Which of 13 films that contain gallium has an electron affinity of 4.2 eV, within 0.1 eV? I calculate the electron affinity with HSE06@PBE in GPAW 26.7.0, one candidate at a time. The geometries come from a prior relaxation carried out with PBEsol. For each candidate, the band gap from earlier calculations is:

| candidate | crystal structure | film | band gap (eV) |
|---|---|---|---|
| Al4GaP5(100) | I-4 | 4.3 Å | 1.27 |
| AlGa3In2As6(10-10) | P31m | 6.1 Å | 1.37 |
| Ga3InN4(010) | Cm | 8.2 Å | 2.26 |
| GaInP2(11-20) | R3m | 4.0 Å | 2.53 |
| AlGa2In2P5(010) | Cm | 4.0 Å | 2.63 |
| Ga3As2P(100) | I-4m2 | 5.9 Å | 0.79 |
| GaInN2(010) | Cm | 6.7 Å | 1.81 |
| Al2Ga3As5(010) | Cm | 8.1 Å | 1.70 |
| AlGa5N6(10-10) | P31m | 14.3 Å | 3.41 |
| Ga2SeS(100) | Pmn2_1 | 5.6 Å | 0.98 |
| AlGaPN(010) | Cm | 5.2 Å | 2.02 |
| Ga5As3P2(100) | Imm2 | 7.9 Å | 1.69 |
| Ga4InAs2P3(010) | Cm | 5.9 Å | 0.96 |

For films that contain gallium, earlier results link a larger band gap to a lower value of electron affinity in most cases. I pick candidates with this in mind.

1. I start with Al4GaP5(100), which gives 4.9 eV.
2. Too high, so I move to a larger band gap and pick Ga3InN4(010) (2.26 eV). The result is 4.1 eV.

This is the crystal I was looking for, so the search ends here.